At what biaxial strain in the (100) plane is the mean nearest-neighbour distance of BiSb3Te6 (Cm) equal to 3.024 Å, within 0.002 Å? We answer with PBE+D3(BJ) runs in VASP 6.6.1. Only the settings -2.4, -1.2, 0, +1.2 and +2.4 % can be used for runs.

We begin at 0 % and obtain 3.036 Å. With the value too high and given that stretching a crystal usually moves its atoms apart, the search moves to -1.2 %. Result: 3.024 Å. Close enough to 3.024 Å, within the tolerance. Done.